The task is to find, among 11 crystals of space group R3m, a crystal with a mean nearest-neighbour distance of 2.613 Å, within 0.040 Å. Candidates are calculated one at a time with PBEsol in SIESTA.

The candidates and their known mean atomic mass are as follows.

```
candidate	mean atomic mass (u)
YSc2Ga2N5	39
SiGeSn2	85
CaHfO2F2	48
Hg2TeSe	152
NaYTeSe	80
Zn3Cd2O5	50
YSc2In2N5	48
LaTlAsCl	113
YSc2Al2N5	30
TiVCN	31
Ga5Sb2As3	82
```

As a guide, earlier data on crystals of space group R3m show that the mean nearest-neighbour distance is mostly larger for those whose mean atomic mass is higher.

1. The calculation for YSc2In2N5, chosen first, gives a mean nearest-neighbour distance of 2.294 Å.
2. The value lies below the target, so Ga5Sb2As3, whose mean atomic mass is higher at 82 u, is calculated next. It gives 2.510 Å.
3. Drawing a straight line through the two latest results gives a mean atomic mass of roughly 98 u. Among the candidates left, SiGeSn2 (85 u) is closest and gives 2.624 Å.

This lies inside the tolerance, which identifies this crystal as the one sought.